**Dependence of the minimum direct gap of InBN2 (P-4m2) on strain along [001] under uniaxial stress**

Calculations with DD-RSH-CAM in VASP 6.6.1 are used to find the strain along [001] under uniaxial stress at which InBN2 (P-4m2) has a minimum direct gap of 1.80 eV, within 0.03 eV. The geometries used here were obtained from an earlier relaxation with r2SCAN. Runs are restricted to -1.5, 0, +1.5 and +3 %.

A first run is made at 0 % and gives 1.98 eV. A second run at -1.5 % is needed, because the first value is too high and one run gives no direction. It yields 2.13 eV. A straight line through the last two runs reaches the target at about +1.8 %. The nearest available setting, +1.5 %, gives 1.80 eV. This is within the tolerance, and the search ends after three runs.